Determination of the pressure at which TaGeSnC (Pmm2) attains a target Fermi velocity

For TaGeSnC (Pmm2), the pressure giving a Fermi velocity of 4.93 ×10⁵ m/s, with a tolerance of 0.04 ×10⁵ m/s, was searched for. The calculations were carried out at the PBE level using GPAW. Only the settings 0, 5, 10, 15 and 20 GPa can be used for the runs.

The starting point was 0 GPa, for which 4.64 ×10⁵ m/s was found.

A value below the target was obtained in the first run, which used a setting at one end of the range. The search is therefore continued on the one remaining side, with 5 GPa. The result is 4.79 ×10⁵ m/s.

A straight line through the last two runs reaches the target at about 9.7 GPa. The nearest available setting, 10 GPa, was used next and gave 4.94 ×10⁵ m/s.

This lies within the tolerance, and the search is ended.